## The pressure required for a set mean nearest-neighbour distance in Sr2ZnPdSi6 (Cm)

Exercise: at which pressure does the mean nearest-neighbour distance of Sr2ZnPdSi6 (Cm) reach 2.4888 Å, within 0.0070 Å? We answer this with PET-OMat-S calculations in UPET. Consider only 0, 5, 10, 15 and 20 GPa, since runs at any other setting are not possible here.

At 0 GPa, the calculation yields 2.6321 Å. The value so far is too high. Since pressure usually brings the atoms closer together, the next setting is 5 GPa. It gives 2.5839 Å. A straight line through the last two runs reaches the target at about 14.9 GPa. The nearest available setting is 15 GPa, which gives 2.5128 Å. From the last two runs, a linear estimate gives 18.4 GPa. The run at the nearest setting, 20 GPa, yields 2.4848 Å. Since this agrees with the target 2.4888 Å within the tolerance, the search stops here.